### Which pressure brings the band gap of ZrSnSe2S2 (P-4) to a set value?

For ZrSnSe2S2 (P-4), find the pressure that gives a band gap of 1.22 eV, to within 0.01 eV. You compute each setting with rSCAN in VASP. For this task, you pick your runs from 0, 1.5, 3, 4.5 and 6 GPa and from nothing else.

At 4.5 GPa, the first calculation yields 1.14 eV. The result falls short of the target. A second run at 6 GPa shows the direction and gives 1.07 eV.

A linear estimate from the last two runs points to about 2.8 GPa. You take the closest setting, 3 GPa, and get 1.22 eV. This lies within the tolerance, so the search stops.

All runs from the steps above appear in the next table, in the order in which they were made.

| pressure (GPa) | band gap (eV) |
|---|---|
| 4.5 | 1.14 |
| 6 | 1.07 |
| 3 | 1.22 |